The question addressed here is which of 11 films with (10-10) faces has a surface energy of 2.6 J/m², within 0.1 J/m². The surface energy is calculated for one candidate at a time with EAM in LAMMPS. The table below lists the mean nearest-neighbour distance of every candidate, taken from earlier calculations.

| candidate | crystal structure | film | mean nearest-neighbour distance (Å) |
|---|---|---|---|
| AuPt(10-10) | R-3m | 4.1 Å | 2.66 |
| Re(10-10) | hcp | 11.9 Å | 2.71 |
| CuPt(10-10) | R-3m | 5.4 Å | 2.55 |
| ZrTi2(10-10) | P6/mmm | 12.1 Å | 2.82 |
| W2Mo(10-10) | CdI2 type | 15.4 Å | 2.70 |
| Ni2Pd(10-10) | CdI2 type | 6.9 Å | 2.48 |
| TiAl(10-10) | P-3m1 | 10.2 Å | 2.79 |
| Al2Cu(10-10) | P-3m1 | 14.7 Å | 2.62 |
| Mg(10-10) | hcp | 16.5 Å | 3.15 |
| TaW6(10-10) | R-3 | 3.4 Å | 2.66 |
| MgAl(10-10) | R-3m | 6.2 Å | 2.89 |

In films with (10-10) faces, a larger mean nearest-neighbour distance has usually been associated with a lower surface energy. This observation, limited to films with (10-10) faces, guides the order in which candidates are examined.

The search begins with ZrTi2(10-10), for which the calculation gives 1.4 J/m². This result is too low, so a crystal with a smaller mean nearest-neighbour distance is taken next: CuPt(10-10), whose mean nearest-neighbour distance is 2.55 Å. It gives 2.6 J/m². Accordingly, this is the crystal sought, and no further candidates need to be examined.